This search looks for the biaxial strain in the (010) plane at which the Fermi velocity of CoCuAg2 (P2/m) hits 2.900 ×10⁵ m/s to within 0.010 ×10⁵ m/s, using PBEsol as implemented in SIESTA 5.4.2. Only -1.6, -0.8, 0, +0.8 and +1.6 % are available as settings for a run.

The first run, at 0 %, gives 2.950 ×10⁵ m/s.

We are above the target and do not yet know which way to move. So the next run is at +0.8 %, which gives 3.018 ×10⁵ m/s.

Drawing a straight line through the last two points puts the target near -0.59 %. So we go to -0.8 %, which gives 2.894 ×10⁵ m/s.

This is close enough to the target of 2.900 ×10⁵ m/s, and the search stops after three runs.